## TiTaAlC (P-3m1): density as a function of biaxial strain in the (0001) plane

Which biaxial strain in the (0001) plane gives TiTaAlC (P-3m1) a density of 8.341 g/cm³? The tolerance is 0.030 g/cm³. Runs with PBEsol in VASP 6.6.1 settle this. Only the settings -3, -1.5, 0, +1.5 and +3 % are available for runs.

Run one is at −1.5 %. It gives 8.165 g/cm³. The value so far is too low. It is known that stretching a crystal usually lowers its density. The next setting is chosen on the side this points to. That setting is −3 %. It gives 8.346 g/cm³.

The result at −3 % is 8.346 g/cm³. This satisfies the target of 8.341 g/cm³. The search took two runs. A value of exactly 8.341 g/cm³ is expected near −2.96 %, by interpolation between the runs.